At which share of Nb replaced by Ta does the effective hole mass of Nb2O5 (C2/c) reach 3.733 mₑ, within 0.020 mₑ? We answer this with r2SCAN calculations in the unnamed code. Before the calculations, the structures were relaxed using PBEsol. Runs can be performed at 25, 50, 75 and 100 %, but not at any intermediate setting.

A first run at 50 % gives 3.923 mₑ.

Too high so far. To see which way to move, we add a run at 100 %, giving 3.723 mₑ.

This is within the tolerance, so the search ends here after two runs.